A crystal with a chosen density of states near the Fermi level among crystals of space group P2_13 that contain germanium

To identify which of 8 crystals of space group P2_13 that contain germanium has a density of states near the Fermi level of 0.984 states/eV per atom within 0.020 states/eV per atom, we calculate the candidates one at a time with PBEsol in GPAW 26.7.0.

The table below lists the mean atomic mass of each candidate, which is known beforehand.

| candidate | mean atomic mass (u) |
|---|---|
| PtGe | 133.86 |
| WGe | 128.24 |
| CrGe | 62.31 |
| FeGe | 64.24 |
| MoGe | 84.29 |
| NiGe | 65.66 |
| RhGe | 87.77 |
| MnGe | 63.78 |

For crystals of space group P2_13 that contain germanium, earlier results link a higher mean atomic mass to a lower density of states near the Fermi level in most cases, which directs the search.

1. The search begins with PtGe, which yields 0.312 states/eV per atom.
2. The value falls short of the target, and we choose MnGe, whose mean atomic mass is lower at 63.78 u. It gives 0.709 states/eV per atom.
3. To bring the value up, we select CrGe, whose mean atomic mass of 62.31 u is lower, and obtain 0.974 states/eV per atom.

This crystal meets the requirement, and no further candidates need checking.